**Searching over the strain along [110] under uniaxial stress for a wanted maximum zone-centre phonon frequency without LO shift of CdF2 (fluorite)**

We look for the strain along [110] under uniaxial stress at which CdF2 (fluorite) has a maximum zone-centre phonon frequency without LO shift of 307.89 cm⁻¹. A result within 0.60 cm⁻¹ of this counts as a match. All runs use PBEsol in VASP. We cannot choose any setting we like here. The only ones we can run are -4.5, -3, -1.5 and 0 %.

The search starts at 0 %, where the result is 302.51 cm⁻¹. With −3 %, the next run gives 311.49 cm⁻¹. We chose this setting because the first run, made at one end of the range, gave a value that was too low, which leaves only the settings on one side. The last two runs define a straight line, and that line reaches the target near −1.8 %. The closest setting on offer is −1.5 %. It gives 307.61 cm⁻¹. That result lies within the tolerance, and we can stop here. The search took three runs.